Finding the biaxial strain in the (110) plane at which Mg2ZnCdO4 (P4/mmm) reaches a given volume per atom

At what biaxial strain in the (110) plane does the volume per atom of Mg2ZnCdO4 (P4/mmm) reach 10.53 Å³, within 0.03 Å³? To be settled by PBEsol calculations in VASP. Calculations are limited to the settings -2, -1, 0, +1 and +2 %.

First run at 0 %: 10.66 Å³. As the value is too high and stretching a crystal usually gives it more volume, the search moves to -2 %. This gives 10.41 Å³. The last two runs, joined by a straight line, meet the target at roughly -1.0 %. Using -1 %, the nearest available, gives 10.53 Å³. That meets the target of 10.53 Å³ within tolerance. No further runs needed.

For reference, the full list of runs, in the sequence they were done:

```
strain (%)	volume per atom (Å³)
0	10.66
-2	10.41
-1	10.53
```